A volume per atom of 31.48 Å³, within 0.70 Å³, is the target. The 12 candidates are crystals that contain germanium, and each is calculated individually with PBE+D3(BJ) in VASP.

The following table lists the mean atomic mass, which is known for every candidate.

```
candidate   structure  mean atomic mass (u)
BeGeN2          P-6m2                 27.41
GeSnSb4Te8         Cm                121.37
GePN3            Amm2                 29.12
BaAlGeH          P3m1                 59.49
ZrGeTe4        Cmc2_1                112.38
Ge2SeS3          P3m1                 53.40
CdGeCl2O2        Pmm2                 47.99
GeO2           P3_221                 34.88
GeS2        CdI2 type                 45.58
Ge3SeS5          P3m1                 50.80
Zn2SiGeN4          Pc                 35.94
SiGeN2O            Cm                 28.95
```

Earlier results for crystals that contain germanium point to a relation between mean atomic mass and volume per atom. A higher mean atomic mass mostly comes with a larger volume per atom. The search is guided by this relation.

1. The first calculation is for SiGeN2O. It yields a volume per atom of 12.94 Å³.
2. Being below the target, this calls for a candidate with a higher mean atomic mass. GeSnSb4Te8, at 121.37 u, gives 31.00 Å³.

GeSnSb4Te8 meets the target of 31.48 Å³ with 31.00 Å³. The search ends after two runs.